**Searching rubidium-doped crystals for a chosen change in volume per atom**

Using PBE in Quantum ESPRESSO 7.5, we calculate the change in volume per atom of 9 rubidium-doped crystals one at a time until one reaches 1.06 %, within 0.09 %.

The distance to the site's neighbours of every candidate is already known from earlier calculations and is collected below.

```
candidate  crystal structure                                                              defect  mean distance to neighbours (Å)
KAu5                  P6/mmm                                          Rb-doped, cell of 36 atoms                           3.5970
CsLiSO4                 P6_3                                          Rb-doped, cell of 28 atoms                           3.1576
Cs                       hcp                                          Rb-doped, cell of 36 atoms                           5.4470
BaTiO3                   R3m  Rb-doped, −1% biaxial strain in the (0001) plane, cell of 35 atoms                           2.9020
CsCdF3      cubic perovskite                                          Rb-doped, cell of 40 atoms                           3.1845
KNaTiF6                F-43m                                          Rb-doped, cell of 36 atoms                           3.0282
K2PtF6                 P-3m1                                          Rb-doped, cell of 54 atoms                           3.0072
CsK3Cl4                 C2/m                                          Rb-doped, cell of 32 atoms                           3.3207
KBiF6                   Ia-3                                          Rb-doped, cell of 32 atoms                           2.8482
```

The choice of candidates is guided by earlier results for rubidium-doped crystals, in which a larger distance to the site's neighbours usually came with a smaller change in volume per atom.

The first candidate is Rb-doped KAu5, and its change in volume per atom comes out as 0.48 %. Since the value is too low, we move to a crystal with a smaller distance to the site's neighbours, namely Rb-doped CsCdF3 at 3.1845 Å. Its result is -0.50 %. For Rb-doped CsCdF3, the value moved the wrong way despite its distance to the site's neighbours, which shows that other factors play a part. The search goes on. As the value is too low, the next candidate should have a smaller distance to the site's neighbours. For Rb-doped KBiF6, with 2.8482 Å, the calculation gives 2.33 %. From a linear estimate based on the last two results, the target should lie at a distance to the site's neighbours near 2.9991 Å. The nearest remaining candidate, Rb-doped K2PtF6 at 3.0072 Å, gives 1.07 %. The search thus ends with this crystal, which matches the target of 1.06 % within the tolerance. In total it took four runs.